We have 11 crystals of space group P3m1 and want one whose density is 2.90 g/cm³, plus or minus 0.20 g/cm³. One candidate at a time, we calculate it with PBE in CP2K 2026.2. The table gives the mean atomic mass for each candidate, which we have already.

```
candidate    mean atomic mass (u)
Cd4Te3Se                    113.9
Zn2CdS3                      56.6
Ca2SbCl                      59.3
Al8P3N5                      23.7
Zr2HfCN2                     66.8
ScAl2Ga3P6                   41.2
W4MoAs4C                    114.3
AlGa5Sb3As3                  80.5
Al2SbAs                      62.7
CsK3Pt2C4                    68.8
GeSn                         95.7
```

So for crystals of space group P3m1, the earlier results suggest a rule: when the mean atomic mass is higher, the density is mostly higher too. We use that to pick candidates.

For the first run we take CsK3Pt2C4 and get 4.33 g/cm³. We're over the target, so the next candidate should have a lower mean atomic mass. Zn2CdS3 has 56.6 u, and it comes out at 4.25 g/cm³. Too high. We go to a lower mean atomic mass and take ScAl2Ga3P6, whose mean atomic mass is 41.2 u. That gives 3.14 g/cm³. The value is above the target, so we move to Al8P3N5, with its lower mean atomic mass of 23.7 u. It gives 2.82 g/cm³. This result falls within the tolerance, which makes this crystal the one being looked for.